## Matching a target formation energy among crystals that contain titanium

The aim is to find, among 8 crystals that contain titanium, a crystal with a formation energy of -1.4420 eV/atom within 0.1000 eV/atom. Candidates are calculated one after another with r2SCAN in VASP.

Earlier calculations give the mean nearest-neighbour distance for every candidate, as shown in the table.

| candidate | mean nearest-neighbour distance (Å) |
|---|---|
| KYTi2O6 (Amm2) | 2.02 |
| Ti2Bi2O7 (Fd-3m) | 2.05 |
| TiTa2W2C5 (I4/mmm) | 2.15 |
| TiTaAl3Co (Amm2) | 2.63 |
| Zr3Hf4TiO4 (Cm) | 2.27 |
| TiTl2F6 (P-3m1) | 2.11 |
| TiVWC2 (R3m) | 2.09 |
| TiNb3O8 (Pmmm) | 2.00 |

Among crystals that contain titanium, a larger mean nearest-neighbour distance mostly goes with a higher formation energy, according to earlier results. The search uses this to choose the next candidate.

The search begins with TiVWC2. Its formation energy is -0.5668 eV/atom. The result lies above the target. The next candidate therefore has a smaller mean nearest-neighbour distance: TiNb3O8, at 2.00 Å, which gives -2.9327 eV/atom. Next comes Ti2Bi2O7, whose mean nearest-neighbour distance of 2.05 Å is closest to the linear estimate of 2.06 Å. Its result is -2.4246 eV/atom. The search ends here without a match. From the results so far and the rule that guided the search, the wanted crystal should have a mean nearest-neighbour distance between 2.05 Å and 2.09 Å, but none of the untried candidates falls in that range. The closest result came from TiVWC2, at -0.5668 eV/atom.